Finding a crystal with a given band gap among crystals of space group P-3

Using PBE in CP2K 2026.2, I calculate the band gap of 8 crystals of space group P-3 one at a time until one reaches 4.65 eV within 0.07 eV. Before these calculations, I relaxed the crystal structures with PBEsol. Below, each candidate is listed with its mean atomic mass, which I already have.

```
candidate    mean atomic mass (u)
K2TeO3                         42
Na2TeO3                        37
BaIn2Si2O8                     42
Rb2Sn2Pb2O7                    72
BaAl2Si2O8                     29
BaSc2Si2O8                     32
BaGa2Si2O8                     35
Cs2Sn2Pb2O7                    79
```

Earlier results for crystals of space group P-3 show that those with a higher mean atomic mass mostly have a smaller value of band gap. I use this to choose the next candidate.

First I calculate K2TeO3 and get 3.45 eV.

That is too low, so I take a crystal with a lower mean atomic mass next: BaAl2Si2O8, whose mean atomic mass is 29 u. It gives 5.11 eV.

From the last two results, a linear estimate puts the target at a mean atomic mass of about 33 u. Among the remaining crystals, BaSc2Si2O8 is closest with 32 u. It gives 4.67 eV.

This crystal meets the target, and I end the search.